Among 10 crystals that contain niobium, the aim is to find one whose longitudinal speed of sound is 6.3 km/s, within 0.1 km/s. Each candidate is calculated in turn with MACE-MPA-0 using MACE. The mean atomic mass of each candidate is already known and is listed below:

\begin{tabular}{lrr}
\hline
candidate & structure & mean atomic mass (u) \\
\hline
TiTa2NbV2C4 & Pm & 65.3 \\
Ta2NbN3 & P-6 & 82.8 \\
TaNbAsP & P3m1 & 94.9 \\
TaNbAl6 & C2/m & 54.5 \\
NbRu3 & Cu3Au type & 99.0 \\
NbMo7 & Im-3m & 95.6 \\
Nb2CuSi2 & Immm & 61.1 \\
TaNbMo & P3m1 & 123.3 \\
Ta4NbMo & C2/m & 152.1 \\
TaNb3Ga4O16 & C2 & 41.4 \\
\hline
\end{tabular}

In earlier results for crystals that contain niobium, mean atomic mass and longitudinal speed of sound have mostly moved in opposite directions, a higher mean atomic mass going with a lower longitudinal speed of sound. This helps decide which candidate to try. Starting with TiTa2NbV2C4, the longitudinal speed of sound comes out at 6.6 km/s. That is too high, so a crystal with a higher mean atomic mass comes next: Ta2NbN3, whose mean atomic mass is 82.8 u. It gives 6.4 km/s. This crystal is the one that was looked for, so the search ends after two runs.